Out of 9 crystals that contain potassium, I want one whose density comes to 4.344 g/cm³ within 0.200 g/cm³. The calculations use PET-MAD-S 1.6 in UPET, and I do them for one candidate at a time. Known values of the mean atomic mass for all candidates:

```
candidate          mean atomic mass (u)
K3NaF4 (Pm-3m)                     27.0
KTl2Bi (Heusler)                  164.2
K4AgAuAs2 (C2/m)                   76.4
KAu3S2 (C2/m)                     115.7
K2MoO4 (C2/m)                      34.0
KAsTe2 (P4/mbm)                    92.3
KSr2AsBr2 (P-6m2)                  74.8
K3NaS2O8 (P-3m1)                   23.7
KYPt2As2 (Pmm2)                   111.3
```

For crystals that contain potassium, earlier results link a higher mean atomic mass to a higher density in most cases. That guided which candidate I took.

For K3NaS2O8, the first candidate, I get 2.734 g/cm³.

Since the result is below the target, I picked a crystal with a higher mean atomic mass: K4AgAuAs2, at 76.4 u. It gives 4.295 g/cm³.

This crystal meets the criterion, so I stopped after two runs.